Screening of crystals that contain molybdenum for a target formation energy

Which of 9 crystals that contain molybdenum has a formation energy of -0.51 eV/atom, within 0.03 eV/atom? Candidates are calculated one after another with RPA@r2SCAN, run in VASP 6.6.1. A separate r2SCAN relaxation preceded these calculations.

Known in advance for all candidates is the mean atomic mass, given in the following table.

```
candidate  structure  mean atomic mass (u)
Ta2WMoN4        Amm2                  87.2
TiMoN2          R-3m                  43.0
V3MoC2         P-3m1                  45.5
MoGe2         P6_222                  80.4
Nb2Fe3Mo        R-3m                  74.9
NbW4Mo          C2/m                 154.0
Pt2Mo         I4/mmm                 162.0
NbMoN2         P-6m2                  54.2
Mo3AsP2          R32                  70.8
```

Previous results for crystals that contain molybdenum indicate that a higher mean atomic mass mostly comes with a higher formation energy. Candidates were chosen with this in mind.

First candidate: MoGe2. Result: -0.11 eV/atom. To bring the result down, TiMoN2 is calculated next, with a lower mean atomic mass of 43.0 u. It gives -0.97 eV/atom. A straight line through the last two results puts the target at a mean atomic mass of about 63.0 u. Of those left, Mo3AsP2 comes nearest (70.8 u) and gives -0.52 eV/atom. The search is complete after three runs: Mo3AsP2 gives -0.52 eV/atom.